The question was at which biaxial strain in the (001) plane the effective electron mass of SiO2 (C2) came to 2.8 mₑ, within 0.1 mₑ. This was answered by PBE calculations in CP2K 2026.2. The runs were limited to -1.5, -0.75, 0, +0.75 and +1.5 %. No other settings were possible.

Started at +0.75 %. Result: 1.7 mₑ.
Too low. With only one point the direction was not known, so a second run followed at -0.75 %, giving 2.3 mₑ.
A linear estimate placed the target at about -2.00 %. The run was made at -1.5 % instead, as the nearest possible setting, and gave 2.8 mₑ.
That met the target within the tolerance. The search was closed after three runs.